Calculations with the unnamed code at the r2SCAN+rVV10 level were carried out candidate by candidate to find which of 9 films that contain titanium has a density of states near the Fermi level of 1.3 states/eV per atom within 0.1 states/eV per atom. From earlier calculations, the mean nearest-neighbour distance is available for all candidates. These values are listed below.

\begin{tabular}{lrrr}
\hline
candidate & crystal structure & film & mean nearest-neighbour distance (Å) \\
\hline
Hf2TiC3(001) & I4/mmm & 13.5 Å & 2.189 \\
ZrTi5N6(100) & C2/m & 12.8 Å & 2.086 \\
HfTiSi2Ge2(110) & F222 & 10.7 Å & 2.554 \\
Ti3Al2Mo(11-20) & P-3m1 & 8.9 Å & 2.671 \\
Ti2In5(100) & P4/mbm & 5.0 Å & 2.858 \\
Ti2BC(100) & P2\_1/m & 4.4 Å & 2.012 \\
ZrHfTiN3(010) & Imm2 & 6.7 Å & 2.152 \\
TiSi(010) & Cmmm & 12.6 Å & 2.635 \\
Ti2CoNi2Si4(11-20) & P3m1 & 3.8 Å & 2.261 \\
\hline
\end{tabular}

The choice among the candidates is guided by earlier results for films that contain titanium, in which a larger mean nearest-neighbour distance mostly came with a higher density of states near the Fermi level.

For the first candidate, ZrTi5N6(100), the calculation gives 0.4 states/eV per atom.

As the result is too low, Ti2In5(100) was taken next because of its larger mean nearest-neighbour distance, 2.858 Å, and it gives 1.3 states/eV per atom.

With this result, the search has found the crystal it was looking for, after two runs.